To find which of 9 crystals that contain caesium reaches a volume per atom of 34.647 Å³ (within 0.800 Å³), I calculated candidates one after the other using r2SCAN in VASP. Below is the mean atomic mass of each candidate, which was known beforehand.

\begin{tabular}{lrr}
\hline
candidate & structure & mean atomic mass (u) \\
\hline
CsRb3Ga4S8 & C2 & 57.8 \\
CsLaSn2O6 & P4/mmm & 60.5 \\
CsLiTeO4 & I-4 & 47.3 \\
Cs4Bi3Cl3 & Cm & 126.5 \\
CsLaSb2O7 & P4/mmm & 57.0 \\
Cs2PdAs2 & Cmcm & 104.4 \\
CsAuSe & Cmcm & 136.3 \\
Cs2CdSeSO6 & R-3m & 53.2 \\
CsRbLiInCl6 & R3m & 55.3 \\
\hline
\end{tabular}

The guide here was a trend from earlier results for crystals that contain caesium, in which a higher mean atomic mass mostly comes with a larger volume per atom.

Starting with CsRbLiInCl6, I got a volume per atom of 27.465 Å³. Since the result was too low, I moved to a crystal with a higher mean atomic mass, CsLaSn2O6 (60.5 u), and got 13.978 Å³. For CsLaSn2O6 the result went the opposite way from what the mean atomic mass suggested, so the mean atomic mass is not the only factor. Since the result was too low, I moved to a crystal with a higher mean atomic mass, Cs4Bi3Cl3 (126.5 u), and got 49.586 Å³. Going by a straight line through the last two results, a mean atomic mass of about 98.8 u should hit the target. That made Cs2PdAs2, with 104.4 u, the next choice, and it gave 34.462 Å³. This one fits, and the search ended after four runs.